Goal: a transverse speed of sound of 1.7 km/s (tolerance 0.1 km/s) among 10 crystals of space group I4mm. Method: PET-MAD-S 1.6 in UPET 0.3.1, one candidate per run.

The volume per atom of each candidate is known from earlier calculations and is listed below.

| candidate | volume per atom (Å³) |
|---|---|
| LuScInN3 | 12.377 |
| TaNbWC3 | 10.920 |
| W2MoSi5Ge | 13.594 |
| BaCu2AsP | 19.978 |
| Cd5TeSe2S2 | 23.162 |
| CdIrSi3 | 16.174 |
| Cs2InAgClF5 | 20.765 |
| ScIrSi3 | 16.068 |
| Hf2TiC2N | 11.518 |
| InCu2Au2Sn | 17.950 |

Earlier results for crystals of space group I4mm show that those with a larger volume per atom mostly have a lower transverse speed of sound. I use this to guide the choice.

I began with LuScInN3, whose transverse speed of sound I calculated as 3.9 km/s.

Since the value exceeds the target, I took Cs2InAgClF5, whose volume per atom is larger at 20.765 Å³. The result was 1.7 km/s.

With this result inside the tolerance, I have found the crystal, after two runs.